**Target minimum direct gap for ScTaO4 (P-4m2): search over pressure**

At which pressure does the minimum direct gap of ScTaO4 (P-4m2) come to 3.079 eV, within 0.005 eV? Calculations with PBE in CP2K 2026.2 are used to answer this. The calculations used structures previously relaxed with PBEsol. Runs can be performed at 0, 2.5, 5, 7.5 and 10 GPa, and at no other setting.

Starting at 0 GPa, the calculation returns 2.982 eV. The first run used the extreme setting at one end of the available range, and its value was already too low. Only settings on one side of it could therefore raise the value, and the next run used 5 GPa, which gave 3.034 eV. A linear estimate based on the last two runs points to about 9.3 GPa, and the nearest available setting, 10 GPa, yields 3.079 eV. This meets the target within the tolerance. In total, three runs were needed.